Setting the band gap of WMoTe4 (P-6m2) through the biaxial strain in the (0001) plane

Calculations with HSE06@PBE, carried out in GPAW 26.7.0, are used to find the biaxial strain in the (0001) plane at which WMoTe4 (P-6m2) has a band gap of 1.127 eV, to within 0.009 eV. Before these calculations, the structures were relaxed with rev-vdW-DF2. At settings other than 0, +1, +2 and +3 %, no runs could be done.

The calculation at 0 % serves as a starting point and gives 1.147 eV. At the outermost setting the first result exceeds the target. The remaining candidates all lie on one side of it, so +1 % follows, with the result 1.104 eV. The search ends without a setting that satisfies the tolerance. The results for 0 % and +1 %, which are neighbours in the available range, enclose the target of 1.127 eV. The closer one belongs to 0 % and equals 1.147 eV. The linear estimate for the target is +0.5 %.